Required biaxial strain in the (110) plane for a target mean nearest-neighbour distance in HfTa2NbC4 (I4/mmm)

The mean nearest-neighbour distance of HfTa2NbC4 (I4/mmm) depends on the biaxial strain in the (110) plane. Target: 2.2443 Å, tolerance 0.0007 Å. Each run is a PBEsol calculation in VASP 6.6.1. We can run at 0, +0.75, +1.5 and +2.25 % and at no other setting.

Start at 0 %. Result: 2.2386 Å.

The last result was too low. The next step follows because stretching a crystal usually moves its atoms apart. It is +0.75 %, which gives 2.2439 Å. The target was 2.2443 Å. This result is within the tolerance, so the search stops.